For Cr2CdSe4 (spinel), the strain along [111] under uniaxial stress is adjusted until the calculated transverse strain lies within 0.07 % of -0.59 %. All runs use CHGNet 0.3.0 in the chgnet package. Runs can be performed at -2, -1, +1 and +2 %, and at no other setting.

The first run, at -1 %, gives 0.43 %. Present result: too high. Relevant relation: a crystal that is stretched in one direction usually shrinks across it. Next setting: +1 %. Result at +1 %: -0.39 %. The change was in the correct direction but too small. Continuing to +2 % gives -0.75 %. The search ends without a setting within the tolerance. The neighbouring settings +1 % and +2 % give results on either side of -0.59 %. The nearest result is that of +2 %, -0.75 %. A straight line between the two results gives the target at approximately +1.6 %.